# The biaxial strain in the (11-20) plane at which GaN (wurtzite) reaches a desired mean nearest-neighbour distance

At which biaxial strain in the (11-20) plane does the mean nearest-neighbour distance of GaN (wurtzite) reach 1.926 Å, within 0.002 Å? Calculations with PBE+D3(BJ) in VASP answer this. We can compute the crystal only at -3, -1.5, 0, +1.5 and +3 %.

The search opens at 0 % with a result of 1.954 Å. The current value is too high. It is known that stretching a crystal usually moves its atoms apart, so the search shifts to -1.5 % and finds 1.938 Å. A linear estimate places the target around -2.6 %. We take the nearest setting, -3 %, and obtain 1.925 Å. The value falls inside the tolerance around the target, which ends the search after three runs.